Using VASP with LDA, we calculate the band gap of 10 crystals of space group I-4 that contain oxygen one at a time, until one reaches 4.200 eV within 0.070 eV.

Below, each candidate is listed with its mean nearest-neighbour distance from earlier calculations.

| candidate | mean nearest-neighbour distance (Å) |
|---|---|
| SrCaZrTiO6 | 2.0601 |
| BeSeO4 | 1.6158 |
| BaCaHfTiO6 | 2.0884 |
| SrTiNbPbO6 | 2.0982 |
| ZrHf2TiO8 | 1.9614 |
| BeTeO4 | 1.6438 |
| YNbSi2O8 | 1.7315 |
| SrZrTiPbO6 | 2.0865 |
| YNbGe2O8 | 1.8303 |
| MgSO4 | 1.5433 |

The choice is guided by earlier results for crystals of space group I-4 that contain oxygen: where the mean nearest-neighbour distance is larger, the band gap is mostly smaller. We start with MgSO4, which gives 5.627 eV. Above target, so we choose a larger mean nearest-neighbour distance. YNbSi2O8 (1.7315 Å) gives 2.804 eV. A straight line through the last two results puts the target at a mean nearest-neighbour distance of about 1.6384 Å. Of the candidates left, BeTeO4 comes nearest with 1.6438 Å, and it gives 2.608 eV. The rule of thumb fails for BeTeO4, whose result moved away from the target. Mean nearest-neighbour distance is not everything, so we keep going. Since the result falls short, the next pick has a smaller mean nearest-neighbour distance: BeSeO4 at 1.6158 Å, yielding 4.161 eV. With 4.161 eV, BeSeO4 reaches the target of 4.200 eV. This took four runs.